The question here is what biaxial strain in its plane brings the ionisation energy of Sc2Ge2Se5 (single layer) to 5.635 eV, within 0.020 eV. Runs with PBE in CP2K 2026.2 are used to find it. The crystal structures had been relaxed with LDA before these calculations were made. Calculations exist at -1, 0, +1 and +2 %. Settings in between were not run.

The first setting tried is +1 %, and the result is 5.817 eV.

This is too high. With one run it is not yet clear which way to go, so a second run is made at 0 %. It gives 5.705 eV.

From a straight line through the last two points, the target lies at about -0.6 %. The run at -1 %, which is closest to that, gives 5.594 eV.

The results for -1 % and 0 % bracket the target of 5.635 eV. These are neighbouring settings, and neither gives a result inside the tolerance. The best available is -1 %, which gives 5.594 eV. Drawing a straight line between the two results, the target would be reached at about -0.6 %.